# Determination of the share of As replaced by P at which Al4SbAs3 (Cm) attains a target lattice parameter a

Calculations with PET-OMat-S in UPET were used to find the share of As replaced by P that brings the lattice parameter a of Al4SbAs3 (Cm) to 13.323 Å within 0.020 Å. The computed settings are restricted to 0, 33.3, 66.7 and 100 %.

A first run was made at 66.7 %. It gives 13.433 Å. As the value is above the target and its dependence on the setting is not yet known, a further run was made at 33.3 %, yielding 13.594 Å. A linear estimate based on the last two runs gives about 90 %. Of the available settings, 100 % is closest. It yields 13.313 Å. The deviation from the target of 13.323 Å is within the tolerance, and the search ends after three runs.